The task: find the biaxial strain in the (100) plane that gives Ga2PN (Pm) a strain normal to the plane of -1.2 %, within 0.1 %. We use PBEsol in VASP 6.6.1. The available runs use -2, -1, +1 and +2 %, and nothing lies in between.

The first run, at +1 %, gives -0.6 %. So far the value is too high. We know that a crystal that is stretched in a plane usually gets thinner across it. This points to +2 % as the next setting, and it yields -1.2 %. With this value inside the tolerance, no further run is needed.